Finding the biaxial strain in the (001) plane that gives Mg10GeBi (C2) a prescribed volume per atom

The question to be answered is at which biaxial strain in the (001) plane the volume per atom of Mg10GeBi (C2) reaches 23.204 Å³, within 0.020 Å³. It is answered by calculations with MACE-MPA-0 in MACE 0.3.16. The settings at which a calculation may be performed are restricted to 0, +0.8, +1.6 and +2.4 %.

First, the calculation is carried out at 0 %. The result is 22.881 Å³. It is known that stretching a crystal usually gives it more volume. With the current value too low, the setting is therefore moved to +0.8 %, and 23.033 Å³ is obtained.

From a linear estimate based on the last two results, the target should be reached near +1.70 %. The run is therefore made at +1.6 %, the closest setting available, and 23.194 Å³ is obtained. This is within the tolerance, and the search is ended.